### Matching a required formation energy among crystals that contain hafnium

Goal: a formation energy of −2.883 eV/atom, within 0.100 eV/atom, among 15 crystals that contain hafnium. Candidates are run singly with PBE in GPAW 26.7.0. Earlier calculations provide the following mean nearest-neighbour distances for the candidates.

```
candidate            mean nearest-neighbour distance (Å)
HfNi2 (cubic Laves)                                2.591
HfTi3S8 (Cmmm)                                     2.391
Sr2ZrHfS6 (P-3m1)                                  2.674
HfNbO4 (P-4m2)                                     2.059
Hf3NbO8 (P-4m2)                                    2.070
HfSi3Ge2C2 (Cmm2)                                  2.071
HfNiSiGe (Pm)                                      2.470
HfTaV2N4 (P3m1)                                    2.139
ZrHf2MoO8 (Pmm2)                                   2.099
HfTiSnN3 (P3m1)                                    2.208
ZrHfS4 (Cmmm)                                      2.525
HfSn3F10 (Pmmm)                                    2.338
HfNbGe2 (R-3m)                                     2.656
Hf3WSi2 (C2)                                       2.650
Zr2HfTiO8 (P1)                                     1.998
```

Among crystals that contain hafnium, a larger mean nearest-neighbour distance has mostly gone with a higher formation energy in earlier results. The search uses this to choose candidates.

Hf3WSi2 is calculated first and gives −0.564 eV/atom. The result is above target. Next is HfTaV2N4, with a smaller mean nearest-neighbour distance of 2.139 Å, giving −1.080 eV/atom. The value is too high. Zr2HfTiO8, whose mean nearest-neighbour distance is smaller at 1.998 Å, gives −3.329 eV/atom. From a straight line through the last two points, the target lies at a mean nearest-neighbour distance of roughly 2.026 Å. HfNbO4, with 2.059 Å, comes closest and gives −2.852 eV/atom. The target is met within the tolerance, and this crystal ends the search.